The question: which of 10 crystals of two elements has an effective hole mass of 4.021 mₑ, within 0.100 mₑ? We calculate the effective hole mass with PBEsol in SIESTA 5.4.2, one candidate at a time. Before these calculations, the crystal structures were relaxed with a different method, r2SCAN. The table lists the band gap of each candidate, as known from earlier calculations.

| candidate | band gap (eV) |
|---|---|
| TiO2 (C2/m) | 2.737 |
| TiO2 (I4_1/amd) | 2.049 |
| Ta2O5 (Cm) | 2.961 |
| HfO2 (Pca2_1) | 4.263 |
| Si11Ge (C2) | 0.454 |
| Al2O3 (Pna2_1) | 4.989 |
| Cs2Te3 (Cmc2_1) | 0.497 |
| SeO3 (R-3c) | 0.708 |
| Ga2Se3 (Cc) | 1.136 |
| Cs2Se3 (Cmc2_1) | 0.720 |

The choice is guided by earlier results for crystals of two elements, in which those with a larger band gap mostly have a larger effective hole mass.

We begin with Si11Ge, which gives 0.198 mₑ. Below the target, so we choose Al2O3, whose band gap of 4.989 eV is larger, and obtain 3.972 mₑ. That is within the tolerance, so the search is over.